Finding a target electron affinity among sheets that contain chlorine

We are looking among 10 sheets that contain chlorine for one with an electron affinity of 3.04 eV, give or take 0.10 eV. Candidates are calculated one by one with HSE06 in VASP. All structures used here come from an earlier relaxation with PBE+D3(BJ).

The band gap for each candidate is already known from earlier calculations:

| candidate | form | band gap (eV) |
|---|---|---|
| YScCl6 | single layer | 5.75 |
| InClO | single layer | 4.14 |
| Mg2BrCl3 | 2 layers | 6.76 |
| InAgCl4 | single layer | 3.51 |
| AlCl3 | single layer | 6.99 |
| CdCl2 | single layer | 5.39 |
| Bi2PICl2 | 2 layers | 1.61 |
| ZrNCl | single layer | 2.94 |
| MgCdCl4 | 2 layers | 5.56 |
| CuTe2Cl | 2 layers | 1.41 |

Earlier work on sheets that contain chlorine gives a useful rule of thumb: larger band gap, mostly smaller electron affinity. That is what steers the next pick.

Our first run is on Mg2BrCl3, which gives 1.98 eV. Below target, so on to InClO, where the band gap is smaller (4.14 eV). It gives 4.58 eV. A straight line through the last two results puts the target at a band gap of about 5.69 eV. Of the crystals left, YScCl6 comes nearest, at 5.75 eV, and it gives 3.45 eV. Summary of where the search ended: after three runs, the results and the guiding rule point to a band gap between 5.75 eV and 6.76 eV. None of the candidates we have not yet tried sits in that window. For reference, the nearest value we found was 3.45 eV, for YScCl6.